Goal: among 12 crystals of space group Imm2, find one whose band gap is 1.41 eV, allowing 0.06 eV either way. We run PBE in GPAW 26.7.0 for one candidate at a time. The structures used here come from an earlier relaxation with LDA.

Known mean atomic mass of the candidates:

| candidate | mean atomic mass (u) |
|---|---|
| TaNbSb2 | 129.34 |
| SrCaRu2O6 | 42.58 |
| TaNbN2 | 75.47 |
| TaNbBi2 | 172.95 |
| ZnCd2Te2Se | 104.06 |
| Al4GaSb5 | 78.65 |
| Si2Ge2SnC | 55.36 |
| GeSb2Te2Se2 | 104.18 |
| Al4GaAs5 | 55.23 |
| Al4GaP5 | 33.25 |
| Ba2SrCaTi4O12 | 39.29 |
| Pb4TeSe3 | 149.16 |

Among crystals of space group Imm2, a higher mean atomic mass has mostly gone together with a smaller band gap in earlier results, which helps guide the choice here. Starting with Al4GaSb5, we get 1.07 eV. Since that falls short, we go for a lower mean atomic mass. Si2Ge2SnC, with a mean atomic mass of 55.36 u, gives 0.00 eV. Si2Ge2SnC does not follow the rule of thumb: its result moved away from the target. So the mean atomic mass is not everything, and we continue. To bring the value up, we choose a crystal with a lower mean atomic mass, namely Al4GaP5 (33.25 u). The result is 1.58 eV. A linear estimate from the last two results points to a mean atomic mass of roughly 35.63 u. The closest remaining candidate is Ba2SrCaTi4O12, at 39.29 u, which gives 2.07 eV. The result for Ba2SrCaTi4O12 went the wrong way, so the mean atomic mass alone does not decide it. We continue with the search. To bring the value down, we choose a crystal with a higher mean atomic mass, namely Al4GaAs5 (55.23 u). The result is 1.44 eV. This is close enough to the target of 1.41 eV, so the search ends with this crystal after five runs.